The Drude plasma energy of Nb (bcc) depends on the pressure. Using PW91 in FLEUR MaX-R8.1, we search for the setting that brings it to 9.544 eV, within 0.030 eV. Before the present calculations, all structures were relaxed with PBEsol. Each run must use one of the following settings: 0, 3, 6, 9 and 12 GPa.

We begin at 0 GPa and obtain 9.411 eV.

An extreme setting was tried first. Its result falls short of the target, which leaves settings on one side only. Next: 3 GPa, with 9.557 eV.

Since this is within the tolerance, the search is complete.